We look for the share of Ga replaced by In that brings the lattice parameter a of GaAl3N4 (P3m1) to 3.1287 Å, within 0.0040 Å, using PBEsol calculations in VASP. The accessible settings are limited to 0, 33.3, 66.7 and 100 %.

The search starts at 66.7 %, which gives 3.1847 Å.
The value is above the target, but one run cannot show the direction. At 100 % the result is 3.2070 Å.
Wrong direction. Going to the other side, to 33.3 %, gives 3.1586 Å.
The change was in the right direction but too small, so the next run is further on, at 0 %. It gives 3.1298 Å.
That is within the tolerance. The search stops here, after four runs.